Which biaxial strain in the (001) plane brings the volume per atom of LiHO (P4/nmm) to 8.42 Å³, within 0.01 Å³, was established by successive PET-OMat-S+D3(BJ) calculations with UPET. Calculations are available only at -1, 0, +1 and +2 %, so the search is confined to these settings.

A first run at 0 % produces 8.39 Å³. Because stretching a crystal usually gives it more volume, a result that is too low points to the side of the range where +1 % lies, and the run at that setting gave 8.46 Å³. Between 0 % and +1 %, two adjacent settings among those available, the result passes through the target of 8.42 Å³ without either one falling within the tolerance. Of these, 0 % is closer, at 8.39 Å³, and linear interpolation suggests the target would be met at about +0.4 %.